## A crystal with a given band gap among films that contain magnesium

Goal: a band gap of 3.768 eV, within 0.100 eV, among 10 films that contain magnesium. Candidates are calculated singly with r2SCAN in the unnamed plane-wave code. Before the search, the mean nearest-neighbour distance of each candidate is known from previous calculations, as listed below.

```
candidate         crystal structure    film  mean nearest-neighbour distance (Å)
MgTiO3(11-20)                   R3c   5.1 Å                                1.853
MgZn3O4(010)                     Cm   8.1 Å                                1.916
Mg2ZnCd2S5(100)                Imm2   4.0 Å                                2.352
Mg2ZnO3(010)                   Immm   8.6 Å                                2.096
Mg3ZnIn2(010)                 P-62m  19.9 Å                                2.963
MgSn2Pb2Se5(100)               Imm2   8.3 Å                                2.718
Mg2PtSn(11-20)             P6_3/mmc  11.5 Å                                2.685
Mg3Sn(0001)                P6_3/mmc   5.2 Å                                3.133
Mg2Si(311)             antifluorite   5.7 Å                                2.526
Mg2CdSeS2(100)               Cmc2_1   6.2 Å                                2.421
```

Earlier results hold a useful trend for films that contain magnesium. Their band gaps mostly fall as their mean nearest-neighbour distances rise, so a larger mean nearest-neighbour distance points to a smaller band gap, and this guides the choice.

The calculation for Mg3Sn(0001), the first candidate, gives 0.000 eV. Below the target: the next choice is Mg2ZnO3(010), with a smaller mean nearest-neighbour distance of 2.096 Å, giving 3.129 eV. From a straight line through the two latest results, the target lies at a mean nearest-neighbour distance of roughly 1.884 Å. We take MgTiO3(11-20), with 1.853 Å, and obtain 3.737 eV. Its value matches the target of 3.768 eV within the tolerance, so this is the crystal we were looking for.